# Finding the biaxial strain in its plane that gives CdGeI6 (single layer) a chosen ionisation energy

For CdGeI6 (single layer), we search for the biaxial strain in its plane that brings the ionisation energy to 6.108 eV, accepting any result within 0.007 eV. All runs use PBEsol in GPAW 26.7.0. Runs are available at -0.8, 0, +0.8 and +1.6 % and at no other settings.

We begin at +1.6 % and obtain 6.149 eV. With the first run at a limit of the range and its value too high, the remaining choices all lie on one side. The run at 0 % yields 6.062 eV.

A straight line through the last two runs reaches the target at about +0.85 %. The nearest available setting is +0.8 %, which gives 6.109 eV. With this result inside the tolerance, we stop after three runs.